For ZrN (rock salt), which thickness of a film with (110) faces brings the mean nearest-neighbour distance to 2.177 Å, within 0.002 Å? Each trial is a PBEsol calculation in VASP 6.6.1. The available settings are 6.4, 8.1, 9.7 and 11.3 Å. There are no runs at any other setting.

At 11.3 Å, the result is 2.207 Å. Too high at an extreme setting means the search can only move one way. The next run uses 8.1 Å and returns 2.177 Å. That is within the tolerance, so the search stops here.